Searching crystals that contain germanium for a given formation energy

The question is which of 11 crystals that contain germanium has a formation energy of -2.015 eV/atom, within 0.080 eV/atom. I calculated the formation energy with PBE+U in VASP, one candidate at a time.

The table lists the mean atomic mass of each candidate, which was known beforehand:

| candidate | mean atomic mass (u) |
|---|---|
| Gd2Ge6Sn (C2/m) | 97 |
| Y2CoGe2O8 (P1) | 39 |
| Cs6MnGe2O8 (P-1) | 66 |
| Gd2TmPd4Ge4 (Immm) | 109 |
| Mn2ZnGe2O7 (P-42_1m) | 36 |
| Rb2Mn3GeF12 (R-3m) | 35 |
| Sr3Ni2Ge4O14 (C2) | 39 |
| Mn2GeO5 (Cmc2_1) | 33 |
| Eu4SiGeS8 (Pmc2_1) | 69 |
| Cs2Mn2Ge2O7 (P-31m) | 49 |
| Cd2CoGeO5 (P2_1) | 48 |

Earlier results for crystals that contain germanium show that a higher mean atomic mass mostly goes with a higher formation energy, so that's a useful guide for picking the next candidate. First up: Rb2Mn3GeF12, with a formation energy of -2.966 eV/atom. Since the result is below the target, I picked a crystal with a higher mean atomic mass, Cs6MnGe2O8 with 66 u, and got -1.964 eV/atom. This one meets the target of -2.015 eV/atom, so the search ends here after two runs.